Setting the strain normal to the plane of Ta3NbV2N6 (P321) through the biaxial strain in the (0001) plane

I looked for the biaxial strain in the (0001) plane at which the strain normal to the plane of Ta3NbV2N6 (P321) reaches -0.871 %, within 0.090 %, by calculating it with PET-OMat-S in UPET. Only -1.6, -0.8, +0.8 and +1.6 % can be used as settings.

Starting at -1.6 %, I obtain 0.916 %.
I found the value to be too high. As a crystal that is stretched in a plane usually gets thinner across it, the next setting to try was -0.8 %, and it gave 0.449 %.
Drawing a straight line through the two most recent results puts the target at roughly +1.46 %. The nearest setting I can use is +1.6 %. It gives -0.847 %.
This meets the target: at +1.6 %, the value is -0.847 %.